This section records a search among 11 crystals of space group Cc that contain sulfur for one with an effective hole mass of 0.620 mₑ, within 0.040 mₑ. Each candidate was calculated in turn with PBEsol in GPAW. The table below lists the band gap of each candidate, taken from earlier calculations.

```
candidate    band gap (eV)
Al2S3                 2.76
Cd4SiS6               1.43
Cd3TeSeS              0.44
Cd4SnS6               1.06
AlCuSeS               1.30
MgAg2GeTeS3           0.66
In2Ag2GeS6            0.74
AlIn3S4               1.23
Zn4Te3S               0.87
AlAuSeS               1.12
Cd2PbS3               1.80
```

For crystals of space group Cc that contain sulfur, earlier results indicate that a larger band gap mostly goes with a larger effective hole mass, and I chose the candidates with this in mind.

The first candidate is AlIn3S4, and its effective hole mass comes out as 0.426 mₑ.

The result lies below the target, so the next candidate was Cd4SiS6, with a larger band gap of 1.43 eV. Its result is 1.128 mₑ.

A straight line through the last two results puts the target at a band gap of about 1.29 eV. Of the remaining candidates, AlCuSeS comes nearest, at 1.30 eV. It gives 0.447 mₑ.

After three runs, the search ends without a match. From the results so far and the rule that guided the search, I expected the wanted crystal to have a band gap between 1.30 eV and 1.43 eV, but none of the untried candidates falls in that range. The closest result was that of AlCuSeS, at 0.447 mₑ.